This page records a search for the strain along [001] under uniaxial stress that brings the density of Nb3WC2 (Cm) to 10.077 g/cm³ (tolerance 0.005 g/cm³), using PBEsol as implemented in VASP. The available settings are limited to -1, -0.5, 0, +0.5 and +1 %.

The search begins at -1 %, where the result is 10.118 g/cm³. So far the value is too high. It is known that stretching a crystal usually lowers its density. The search therefore continues with -0.5 %, and the result is 10.092 g/cm³. The last two runs, joined by a straight line, point to approximately -0.21 %. At 0 %, the closest available setting, the value is 10.066 g/cm³. Between the adjacent settings -0.5 % and 0 %, the results bracket the target of 10.077 g/cm³, yet both lie outside the tolerance. The best available choice is therefore 0 %, which gives 10.066 g/cm³. By linear interpolation, the target corresponds to about -0.21 %.